# Screening films that contain nickel for a wanted net spin moment per atom

We are looking among 11 films that contain nickel for one with a net spin moment per atom of 1.648 μB, to within 0.080 μB. Each candidate is calculated separately with BLYP in SIESTA 5.4.2. We did not relax the structures again here. They come from an earlier relaxation with PBEsol.

For each candidate, the density of states near the Fermi level is known from earlier calculations and is given in the following table.

```
candidate       crystal structure   film  DOS within 0.2 eV of the Fermi level (states/eV per atom)
MnFe3NiPt(110)               P4mm  5.4 Å                                                      1.154
FeNi2Pt(110)                 Imma  4.2 Å                                                      1.056
FeCoNi(100)                  I4mm  4.9 Å                                                      1.167
NiCu(11-20)                  R-3m  7.4 Å                                                      0.991
Mn2CoNi(110)               P4/mmm  4.0 Å                                                      1.310
NiCu2Pt(010)                   Cm  6.6 Å                                                      0.918
MnCoNiPd(110)                Pmm2  4.2 Å                                                      1.074
NiMoSi(110)          half-Heusler  5.9 Å                                                      0.817
FeNiPd(010)                  Imm2  8.8 Å                                                      1.016
CoNiPt2(110)                 Pmmm  6.4 Å                                                      1.315
FeCo2NiB2(110)               Fmm2  3.6 Å                                                      0.957
```

A useful guide for films that contain nickel: in earlier results, a higher density of states near the Fermi level mostly came with a larger net spin moment per atom. We choose candidates with this in mind.

Our first calculation is for Mn2CoNi(110): 2.111 μB. Too high. The next candidate is FeCoNi(100), with a lower density of states near the Fermi level of 1.167 states/eV per atom, and it gives 1.680 μB. This is close enough to the target of 1.648 μB, and the search ends with this crystal after two runs.